At which thickness of a film with (110) faces does the work function of MnNi (CsCl type) reach 4.414 eV, within 0.009 eV? This is answered here by calculations with PBE in GPAW. For reference, the available settings are 4.1, 6.2, 8.3 and 10.3 Å, and no others.

The first run, at 6.2 Å, gives 4.571 eV. This is too high. One run does not show which way to go, so a second run is made at 10.3 Å. It gives 4.601 eV.

The last step went the wrong way, so the next run is at 4.1 Å, on the other side. It gives 4.416 eV. After three runs, the answer is 4.1 Å, where the value is 4.416 eV, in agreement with the target of 4.414 eV.